Among 10 point defects in crystals that contain thallium, we look for one with a substitution energy of 3.473 eV, within 0.100 eV. Each candidate is calculated in turn, using PBE in VASP. From earlier calculations, the candidates have these values of distance to the site's neighbours:

| candidate | crystal structure | defect | mean distance to neighbours (Å) |
|---|---|---|---|
| LiTlPd2 | I4/mmm | In-doped, cell of 32 atoms | 2.842 |
| ZnGaTlO4 | R3m | Cl-doped, cell of 28 atoms | 2.324 |
| InTlCu2Se4 | I-4 | Pt-doped, cell of 32 atoms | 2.473 |
| TlAgSe | Pnma | As-doped, cell of 24 atoms | 2.635 |
| NaTlO2 | R-3m | N-doped, cell of 28 atoms | 2.469 |
| AlTlF4 | I4/mcm | Si-doped, cell of 24 atoms | 1.717 |
| NbTl3Se4 | I-43m | Ti-doped, cell of 32 atoms | 2.413 |
| LaTl3 | Cu3Au type | Hg-doped, cell of 32 atoms | 3.444 |
| Li4La2InTl | R-3m | Zn-doped, cell of 32 atoms | 3.062 |
| InTl | R-3m | Mg-doped, cell of 32 atoms | 3.415 |

For point defects in crystals that contain thallium, previous results suggest that the substitution energy is mostly lower where the distance to the site's neighbours is larger. The choice is guided by this. We start with Cl-doped ZnGaTlO4, whose substitution energy comes out as 2.311 eV. That is too low, so next we take a crystal with a smaller distance to the site's neighbours: Si-doped AlTlF4, whose distance to the site's neighbours is 1.717 Å. It gives 3.524 eV. So this crystal is the answer, matching 3.473 eV closely enough.